**Target longitudinal speed of sound among crystals of two elements**

The task is to find, among 11 crystals of two elements, a crystal with a longitudinal speed of sound of 3.95 km/s, within 0.09 km/s. Candidates are calculated one at a time with PET-OMat-S in UPET.

Previously calculated values of mean nearest-neighbour distance are as follows.

```
candidate,structure,mean nearest-neighbour distance (Å)
Al5Ni2,C2/m,2.51
CrPt4,I4/m,2.74
Ta2Nb,P-3m1,2.84
TaN,rock salt,2.21
Co2Ni,Cm,2.46
SiGe3,P-4m2,2.45
AlCu,P4/mmm,2.62
FeNi2,P2/m,2.48
GdZn,CsCl type,3.13
MnFe,CsCl type,2.43
MnCo3,C2/m,2.47
```

In earlier results for crystals of two elements, the longitudinal speed of sound is mostly lower when the mean nearest-neighbour distance is larger. This relation is used to select the next candidate.

The first candidate is FeNi2, with a calculated longitudinal speed of sound of 5.68 km/s.

Since the value exceeds the target, a crystal with a larger mean nearest-neighbour distance is chosen next. This is Ta2Nb, at 2.84 Å, which gives 4.00 km/s.

This lies inside the tolerance, which identifies this crystal as the one sought.